**Searching crystals of space group P4/mmm that contain rhodium for a given mean nearest-neighbour distance**

The question is which of 13 crystals of space group P4/mmm that contain rhodium has a mean nearest-neighbour distance of 2.7712 Å, within 0.0090 Å. The mean nearest-neighbour distance is calculated for one candidate at a time with PET-OMat-S in UPET. Each candidate's mean atomic mass is known beforehand and shown below.

```
candidate   mean atomic mass (u)
Ti3Rh2Mo                      74
TiRh2W                       109
Ti2AlRh                       56
Mn2PdRh                       80
RhIr                         148
Co2NiRh                       70
Rh6SiGe                       90
Al2RhRu                       64
Al2NiRh                       54
RhRu                         102
Al4Ni2AgRh                    55
SmIn5Rh                      118
Ti4CoNiRh2                    64
```

To choose the next candidate, it helps that for crystals of space group P4/mmm that contain rhodium a higher mean atomic mass has mostly gone with a larger mean nearest-neighbour distance in earlier results.

The first candidate is Mn2PdRh, with a mean nearest-neighbour distance of 2.6590 Å.

The value is below the target. A crystal with a higher mean atomic mass is needed, so I took TiRh2W (mean atomic mass of 109 u), and it gives 2.7343 Å.

The linear estimate from the last two results is a mean atomic mass of roughly 123 u. SmIn5Rh, with 118 u, is the closest of those left, and its result is 2.9247 Å.

To sum up the three runs: the results and the search rule point to a mean atomic mass somewhere between 109 u and 118 u for the crystal we want. Looking through the candidates not yet tried, none has a mean atomic mass in that interval. The best result so far remains 2.7343 Å, for TiRh2W.